## Biaxial strain in the (001) plane required for a target volume per atom in Mg3ZnO4 (Pm-3m)

This search finds the biaxial strain in the (001) plane for which Mg3ZnO4 (Pm-3m) reaches a volume per atom of 9.444 Å³, with a tolerance of 0.020 Å³. Runs use PBEsol in Quantum ESPRESSO. The answer must come from runs at -3, -2, -1 and 0 %, since these are the only settings that can be computed.

A first calculation at -3 % yields 9.120 Å³.

Stretching a crystal usually gives it more volume. As the value is too low, -1 % is the next setting to try. It gives 9.341 Å³.

A straight line through the last two runs reaches the target near -0.1 %. The nearest available setting, 0 %, gives 9.458 Å³.

That meets the target within the tolerance. The search stops here after three runs.